Data on RbCl (rock salt): mean nearest-neighbour distance versus share of Rb replaced by Ag

The aim here is to find the share of Rb replaced by Ag at which the mean nearest-neighbour distance of RbCl (rock salt) reaches 2.7160 Å within 0.0300 Å, using PBEsol calculations in VASP 6.6.1. Runs are available at 0, 25, 50, 75 and 100 % and at no other settings, which means the setting in question can only be one of these.

The initial run is made at 0 % and gives 3.2715 Å. With the first run placed at an extreme setting and its result too high, the remaining choices all lay on one side of it. The search therefore continued with 50 %, and the result there was 2.9889 Å. A linear estimate from the last two results places the target near 98 %. The closest setting available is 100 %, where the value is 2.7224 Å. Since the value is within the tolerance, the search ends at this run, having used three runs in total.